**Selecting from crystals of space group I-4m2 a crystal with a required band gap**

The target is a band gap of 1.461 eV, within 0.060 eV, among 10 crystals of space group I-4m2. Calculations with r2SCAN in GPAW were done for one candidate at a time.

The table below lists the mean nearest-neighbour distance of each candidate, taken from earlier calculations.

\begin{tabular}{lr}
\hline
candidate & mean nearest-neighbour distance (Å) \\
\hline
Lu2ScInN4 & 2.299 \\
Lu2TaNbO8 & 1.902 \\
ZrPtRuSi2 & 2.484 \\
SnBN2Cl & 1.783 \\
MgGaIn2 & 3.119 \\
In2GeS4 & 2.551 \\
In3SbP2 & 2.617 \\
AlIn2As2P & 2.518 \\
TiWO4 & 1.954 \\
GeBiSbTe4 & 3.020 \\
\hline
\end{tabular}

In earlier results for crystals of space group I-4m2, the mean nearest-neighbour distance and the band gap mostly move in opposite directions, with a larger mean nearest-neighbour distance going with a smaller band gap, and this guided the choice.

For the first candidate, Lu2ScInN4, the band gap is 1.056 eV. The value is below the target, so the next candidate has a smaller mean nearest-neighbour distance. This is TiWO4 (1.954 Å), which gives 0.000 eV. Contrary to the rule of thumb, TiWO4 is further from the target, so other factors besides the mean nearest-neighbour distance must play a part. The search continues. Since the result is too low, I moved to SnBN2Cl, whose mean nearest-neighbour distance is smaller at 1.783 Å, and this gives 1.422 eV. The result is within the tolerance of the target, which means this is the crystal being looked for. The search took three runs.